I looked for the biaxial strain in the (001) plane at which the mean nearest-neighbour distance of Sr2TiNbO6 (P4/mmm) comes to 2.129 Å, within 0.001 Å, using PBEsol in SIESTA. Settings other than -1, -0.5, 0, +0.5 and +1 % cannot be run.

At 0 %, the first run gives 2.136 Å.
The value so far is too high. Since stretching a crystal usually moves its atoms apart, the next run was −1 %, which gave 2.120 Å.
Drawing a straight line through the last two results puts the target near −0.44 %. I ran the nearest setting, −0.5 %, and got 2.128 Å.
This meets the target of 2.129 Å within the tolerance, and the search stops after three runs.

For reference, the full list of runs, oldest first:

| strain (%) | mean nearest-neighbour distance (Å) |
|---|---|
| 0 | 2.136 |
| −1 | 2.120 |
| −0.5 | 2.128 |